### Biaxial strain in the (001) plane and the minimum direct gap of ScTaPb2O6 (Pmm2)

The biaxial strain in the (001) plane is varied until the calculated minimum direct gap of ScTaPb2O6 (Pmm2) comes within 0.01 eV of 2.56 eV. All runs use PBEsol in SIESTA. Calculations can be carried out only at the following settings: -2, -1, 0, +1 and +2 %.

Starting at 0 %, the calculation gives 2.52 eV.
With the value too low and the trend unknown, the next run is placed at +1 %, giving 2.49 eV.
A straight line through the last two runs reaches the target at about -1.3 %. The nearest available setting, -1 %, gives 2.54 eV.
The straight line through the two most recent points crosses the target at about -1.8 %. A run at -2 %, the nearest available setting, gives 2.57 eV.
This result lies within the tolerance, and the search ended.